The aim is a volume per atom of 11.85 Å³ for Zr5HfN6 (C2/m), within 0.02 Å³, by changing the biaxial strain in the (010) plane. Each setting was calculated with r2SCAN, using VASP 6.6.1. Since the calculations can only be done at -0.75, 0, +0.75 and +1.5 %, the question really comes down to which of these settings gets closest.

Starting at +0.75 %, the value is 12.09 Å³. The current result is too high, and stretching a crystal usually gives it more volume. Putting those two together, the next setting to try was 0 %. It gave 11.97 Å³. A straight line through the last two runs reaches the target at about -0.75 %. The nearest setting available is -0.75 %, which gives 11.86 Å³. That is within the tolerance, so the search stops here.